Which share of Se replaced by Te gives Rb2Se (antifluorite) the volume per atom we want?

The task is to find the share of Se replaced by Te at which Rb2Se (antifluorite) has a volume per atom of 44.201 Å³, within 0.400 Å³. I use PET-OMAD-S in UPET for the calculations. I can only run the calculations at 0, 33.3, 66.7 and 100 %, so the answer must be picked from these settings.

My first run, at 0 %, gives 41.891 Å³. My first run already used a setting at one end of the range, and its value came out too low. That leaves only settings on one side, so I try 33.3 % next. It gives 44.464 Å³. That is within the tolerance, which ends the search.